There are 12 crystals of three elements to choose from. The target is a maximum zone-centre phonon frequency without LO shift of 231.91 cm⁻¹, with a tolerance of 20.00 cm⁻¹. The candidates are calculated one after another with PBEsol in GPAW 26.7.0.

For all candidates, the mean atomic mass is already available. The following table lists it.

```
candidate              mean atomic mass (u)
Al2GaSb3 (P3m1)                          81
CrBe2Co (Heusler)                        32
AlAu2Sn (P-6m2)                         135
NbWO4 (Cmmm)                             57
ZrHfN2 (P4/mmm)                          74
TiTaSi (half-Heusler)                    86
TaSiC2 (P3m1)                            58
Sc3SnC (Pm-3m)                           53
CrMoC2 (P-3m1)                           43
Si3GeSn2 (Imm2)                          66
NbCoSi (half-Heusler)                    60
Ta2GaMo (Heusler)                       132
```

Earlier results for crystals of three elements show a trend. Those with a higher mean atomic mass mostly have a lower maximum zone-centre phonon frequency without LO shift. We use this to guide the choice.

1. The search begins with CrMoC2. Its maximum zone-centre phonon frequency without LO shift is 734.62 cm⁻¹.
2. This result is too high. So the next candidate should have a higher mean atomic mass. I chose Ta2GaMo, with a mean atomic mass of 132 u. It gives 211.19 cm⁻¹.
3. The value lies below the target. A crystal with a lower mean atomic mass is therefore next. This is TiTaSi, at 86 u. The result is 288.30 cm⁻¹.

After three runs, no matching crystal was found. The search rule and the earlier results set the expected mean atomic mass between 86 u and 132 u. However, no untried candidate has a mean atomic mass in this interval. The nearest result belongs to Ta2GaMo, with a value of 211.19 cm⁻¹.